For Ga4InAs2P3 (R3m), we searched for the biaxial strain in the (10-10) plane yielding a strain normal to the plane of -0.661 % within 0.100 %, with each run calculated at the PBEsol level in VASP 6.6.1. Runs can be carried out only at -2, -1, +1 and +2 %, with no intermediate settings.

At -2 %, the initial run returns 1.325 %. It is known that a crystal that is stretched in a plane usually gets thinner across it. As the value reached so far is too high, the search moves to the side this points to, where -1 % gives 0.647 %. A straight line through the last two runs reaches the target at about +0.9 %. The nearest available setting is +1 %, which gives -0.613 %. This agrees with the target of -0.661 % within the tolerance, and the search therefore ends here.